The question was at which biaxial strain in the (0001) plane the volume per atom of MoSeS (P6_3mc) would be 19.96 Å³, with a tolerance of 0.04 Å³. It was answered by runs with rev-vdW-DF2 in CP2K. Only the settings 0, +0.8, +1.6 and +2.4 % were open to calculation.

The run at 0 % came first and gave 19.45 Å³. +0.8 % was tried next and gave 19.69 Å³. It had been chosen because the value was too low and because stretching a crystal usually gives it more volume. From the last two runs, a linear estimate placed the target at roughly +1.70 %. The nearest setting available was +1.6 %, which gave 19.94 Å³. The result lay within the tolerance around the target of 19.96 Å³, so no further run was made.